We sought the biaxial strain in the (001) plane at which the band gap of AlGaIn2As3P (Cm) reaches 0.270 eV, within 0.010 eV, using PBEsol calculations in the unnamed code. Runs can be carried out only at -1.2, 0, +1.2 and +2.4 %, with no intermediate settings.

A first calculation at 0 % gives a value of 0.450 eV.

With the value above the target and only one point available, we added a run at +2.4 %, which yields 0.275 eV.

The value is within the tolerance, which ends the search.